To find an effective hole mass of 2.5 mₑ, within 0.1 mₑ, among 9 crystals that contain silicon, we calculate the effective hole mass of single candidates in turn, with PBE in GPAW.

The band gap of each candidate is known from earlier calculations and is listed below.

| candidate | band gap (eV) |
|---|---|
| TiSi2O6 (C2) | 4.146 |
| SiGe (zinc blende) | 0.616 |
| SiSnCO6 (P2) | 2.523 |
| SiGePb2C4 (P3m1) | 0.349 |
| Si3Ge7 (Cm) | 0.391 |
| Si4GeSn (I-4m2) | 0.305 |
| Si5SnC6 (Pm) | 0.913 |
| HfSiGe2O8 (P-1) | 2.110 |
| SiGeO4 (Pmmm) | 2.369 |

For crystals that contain silicon, earlier results suggest that band gap and effective hole mass mostly rise together. A candidate with a larger band gap is therefore likely to have a larger effective hole mass, and we choose accordingly.

1. The first candidate is Si4GeSn, and its effective hole mass comes out as 0.1 mₑ.
2. Too low, then, and so the next candidate should have a larger band gap. We take TiSi2O6 (4.146 eV) and find 2.7 mₑ.
3. The value lies above the target. Moving to a smaller band gap, we calculate SiSnCO6, whose band gap is 2.523 eV, and get 2.5 mₑ.

This is the crystal we were looking for, and the search ends here after three runs.